Finding the biaxial strain in the (0001) plane at which AlGaBAs3 (P3m1) reaches a given density

For AlGaBAs3 (P3m1), the biaxial strain in the (0001) plane is sought at which the density comes to 4.422 g/cm³ within 0.009 g/cm³. The runs use PBE in CP2K. Calculations are available only at the following settings: -0.8, 0, +0.8 and +1.6 %.

At 0 %, the first run yields 4.483 g/cm³.

The value so far is too high. Since stretching a crystal usually lowers its density, the next run uses +0.8 %, which gives 4.426 g/cm³. With this value inside the tolerance, the search is complete after two runs.